The aim was to find, among 10 crystals of four elements, one whose band gap is 2.42 eV to within 0.10 eV, calculating candidates one after another with PBE+D3(BJ) in GPAW 26.7.0. We took structures that had already been relaxed with PBEsol. The candidates and their known mean atomic mass are as follows.

| candidate | structure | mean atomic mass (u) |
|---|---|---|
| Zn2GaCuS4 | I-42m | 49.0 |
| Li2BeSiO4 | C222_1 | 14.4 |
| In4SbAs2P | Pmm2 | 95.2 |
| Mg4Te2SeS | Pmm2 | 57.9 |
| AlGa2InO6 | Cm | 37.7 |
| AlIn2SbAs2 | P3m1 | 88.0 |
| Al2Ga4As5N | P3m1 | 60.1 |
| GaIn2BiSb2 | Imm2 | 125.3 |
| Ga2In2Sb3P | Amm2 | 95.7 |
| Ag5IBrCl3 | Imm2 | 85.3 |

Earlier results for crystals of four elements show that those with a higher mean atomic mass mostly have a smaller band gap, which guides the choice among these candidates.

We started with GaIn2BiSb2, which gives 0.00 eV. As this falls short of the target, we moved to Ag5IBrCl3, a crystal with a lower mean atomic mass (85.3 u), which gives 0.68 eV. The value is below the target, and the next candidate therefore has a lower mean atomic mass. For Mg4Te2SeS, with 57.9 u, the result is 1.85 eV. The last two results, taken on a straight line, call for a mean atomic mass near 44.6 u, and the best match remaining, Zn2GaCuS4 with 49.0 u, gives 1.35 eV. Against the rule of thumb, Zn2GaCuS4 took the value further from the target, which shows that the mean atomic mass alone does not decide the outcome. The search went on. Since the result is too low, we chose AlGa2InO6, whose mean atomic mass is lower at 37.7 u, and obtained 2.39 eV. With this the target of 2.42 eV is met within the tolerance, and this crystal is the answer.